### Search over biaxial strain in the (001) plane for a target strain normal to the plane of ZnHgSeS (Pmm2)

Runs with SCAN in VASP 6.6.1 were carried out on ZnHgSeS (Pmm2) to find the biaxial strain in the (001) plane that gives a strain normal to the plane of 1.9 %, within 0.4 %. For this question, results can be obtained at -3, -1.5, +1.5 and +3 % only.

A first run was made at +1.5 %, giving -2.0 %. It is known that a crystal that is stretched in a plane usually gets thinner across it. As the current value is too low, -1.5 % is chosen for the next run, and a value of 2.2 % is obtained. The tolerance is met, so the search is ended here. From interpolation between the runs, exactly 1.9 % is estimated to occur at about -1.29 %.